# Picking from crystals that contain arsenic a crystal with the right minimum direct gap

I looked for one of 10 crystals that contain arsenic with a minimum direct gap of 1.67 eV within 0.05 eV, calculating the candidates one by one with MN15-L in VASP. I should mention that the crystal structures were relaxed beforehand with r2SCAN, not with the method used here.

We already have the mean atomic mass for all of them, as listed here.

| candidate | structure | mean atomic mass (u) |
|---|---|---|
| GaAs | zinc blende | 72.3 |
| AlGa2AsP2 | I-4m2 | 50.5 |
| AlB2AsP2 | I-4m2 | 30.9 |
| Al4GaAs5 | I-4 | 55.2 |
| AlIn2AsP2 | I-4m2 | 65.6 |
| In3AsP2 | I-4m2 | 80.2 |
| Al2InAsP2 | Imm2 | 50.9 |
| Ga4SbAs3 | P6_3mc | 78.2 |
| Al4SbAs3 | Amm2 | 56.8 |
| Ga4SbAs3 | Amm2 | 78.2 |

Earlier results for crystals that contain arsenic show that those with a higher mean atomic mass mostly have a smaller minimum direct gap, and I used that to guide the choice. First up was Al4GaAs5, at 2.27 eV. Being above the target, this pointed towards a higher mean atomic mass, so I took GaAs next, with a mean atomic mass of 72.3 u, and got 1.68 eV. So the answer is GaAs, at 1.68 eV, found in two runs.